From 11 crystals that contain magnesium, a crystal with a mean nearest-neighbour distance of 2.665 Å, within 0.030 Å, was sought. Each candidate was calculated individually with SevenNet-0 in SevenNet. The following table gives the mean atomic mass of each candidate, which was available beforehand.

```
candidate,structure,mean atomic mass (u)
SrMgO4,P2_1/c,29.32
Mg4ZnNi3O8,P-6m2,29.17
MgSn4Se2S3,Cm,75.33
CaMg7O2F12,Pm,21.37
MgZnTe2,P3m1,86.22
MgTiO3,R3c,24.03
Mg5Cu2O7,C2/m,25.76
MgZrO3,C2/m,32.71
Mg2TeSe,Pmn2_1,63.80
Mg3CdS4,Amm2,39.20
Mg5Zn3O8,R3m,27.85
```

Among crystals that contain magnesium, earlier results showed that the mean nearest-neighbour distance was mostly larger where the mean atomic mass was higher, and candidates were chosen accordingly.

The search began with SrMgO4, which gave 1.758 Å.

As the last result was too low, the search moved to a higher mean atomic mass and took MgSn4Se2S3 (75.33 u), giving 2.730 Å.

As the last result was too high, the search moved to a lower mean atomic mass and took Mg2TeSe (63.80 u), giving 2.657 Å.

This value agreed with the target of 2.665 Å within the tolerance, and the crystal was taken as the one sought.